This section shows how to search a set of 10 crystals that contain niobium for a formation energy of -0.255 eV/atom, within 0.060 eV/atom. The formation energy of each candidate is calculated in turn with r2SCAN in the unnamed code. For each candidate, the volume per atom is known from earlier calculations and is shown below.

| candidate | structure | volume per atom (Å³) |
|---|---|---|
| NbVC2 | P-6m2 | 11.949 |
| NbGa3 | I4/mmm | 15.668 |
| NbMoN2 | P-3m1 | 10.380 |
| Ta3NbSi4 | Pmmm | 15.691 |
| NbCuPtRu | P4mm | 14.670 |
| TiNb2Mo3 | P4/mmm | 16.361 |
| ZrTiNbN3 | Imm2 | 10.797 |
| HfNbN | P4/nmm | 14.053 |
| TaNb3C4 | Pm-3m | 11.213 |
| NbMnO4 | P2/c | 10.889 |

Within crystals that contain niobium, earlier results show that the formation energy is mostly higher when the volume per atom is larger. This observation guides the choice that follows.

1. We begin with ZrTiNbN3. Its formation energy comes out as -1.651 eV/atom.
2. The result falls short of the target. Following the rule of thumb, we move to a larger volume per atom and calculate NbCuPtRu, whose volume per atom is 14.670 Å³. The result is -0.352 eV/atom.
3. From a straight line through the last two results we estimate a volume per atom of about 14.959 Å³. The best match among the remaining crystals is NbGa3 (15.668 Å³), for which we find -0.349 eV/atom.
4. This is too low, so we next choose a crystal with a larger volume per atom: Ta3NbSi4, whose volume per atom is 15.691 Å³. It gives -0.259 eV/atom.

Its value matches the target of -0.255 eV/atom within the tolerance, so this crystal is the one we sought.